Sought: one of 15 crystals that contain vanadium with a density of 7.9 g/cm³, within 0.3 g/cm³. Candidates are calculated one at a time with MACE-MPA-0 in MACE. For all candidates the mean atomic mass is known and listed below.

```
candidate	mean atomic mass (u)
Ti3V2N5 (Immm)	31.55
VMnFe4 (P-6m2)	54.88
V6GaSi (Pm-3)	50.43
NbVPC (R3m)	46.71
VNiPt (P4/mmm)	101.57
ZrVSi2 (Pmmm)	49.58
V7Cu (Im-3m)	52.52
V3Re7 (P3m1)	145.63
Hf3VCN3 (I4mm)	80.06
Zr3VRu3Si2 (P-62m)	76.00
KLaV2O6 (P4/mmm)	37.59
Zr2V3N5 (R-3m)	40.53
Ta2VMoC2 (P3m1)	88.80
Zr2V3Mn (R-3m)	65.04
VMnN2 (R-3m)	33.47
```

For crystals that contain vanadium, earlier results link a higher mean atomic mass to a higher density in most cases. The choice follows this rule.

The search starts with Zr2V3N5, which gives 6.6 g/cm³.

The value falls short of the target, so the next candidate has a higher mean atomic mass. V7Cu, at 52.52 u, gives 6.7 g/cm³.

The result lies below the target, so Zr2V3Mn is tried next, as its mean atomic mass is higher (65.04 u). It gives 6.7 g/cm³.

The value lies below the target, so Zr3VRu3Si2 is chosen for its higher mean atomic mass, 76.00 u. It yields 7.7 g/cm³.

The result is within the tolerance. This crystal is the one sought, found after four runs.